Question: at which biaxial strain in its plane does the mean nearest-neighbour distance of InS (single layer) reach 2.514 Å, within 0.001 Å? Calculations with PBEsol in GPAW answer it. Runs are possible only at 0, +0.8, +1.6 and +2.4 %.

Starting at +2.4 %, the calculation returns 2.536 Å. Because stretching a crystal usually moves its atoms apart, a value that is too high calls for a step toward +0.8 %. That run yields 2.521 Å. A straight line through the last two results puts the target at roughly +0.05 %. At 0 %, the nearest setting available, the value is 2.514 Å. That is within the tolerance. The search ends after three runs.

The following table gives every run, in the order it was made.

```
strain (%),mean nearest-neighbour distance (Å)
2.4,2.536
0.8,2.521
0,2.514
```